The pressure needed for a given band gap of PbTiO3 (P4mm)

Calculations with GLLB-SC in GPAW are used to find at which pressure the band gap of PbTiO3 (P4mm) equals 3.052 eV, within 0.010 eV. The crystal structures had been relaxed with r2SCAN before these calculations. Calculations are available only at 0, 4, 8 and 16 GPa.

At 0 GPa, the first calculation gives 3.186 eV. The search began at the end of the range of settings, where the result came out too high. This leaves settings on one side only. With 4 GPa the calculation gives 3.050 eV. Since the value is now within the tolerance, no further runs are needed. The search took two runs in all. An interpolation between runs places exactly 3.052 eV at about 3.94 GPa.